### Finding the strain along [110] under uniaxial stress that gives Fe3Ge (Cu3Au type) a chosen mean nearest-neighbour distance

At which strain along [110] under uniaxial stress does the mean nearest-neighbour distance of Fe3Ge (Cu3Au type) reach 2.5424 Å, to within 0.0020 Å? Calculations with PET-OMat-S in UPET 0.3.1 answer the question. The available runs cover -1.5, -1, -0.5 and 0 % and nothing in between.

We start at 0 % and obtain 2.5693 Å. So far the result is too high, and stretching a crystal usually moves its atoms apart. That points the search toward -0.5 %, where the value becomes 2.5563 Å.

Drawing a straight line through the last two points puts the target near -1.03 %. The closest setting we can use is -1 %, and it yields 2.5435 Å. With the target reached within the tolerance, no further runs are needed. In total the search took three runs.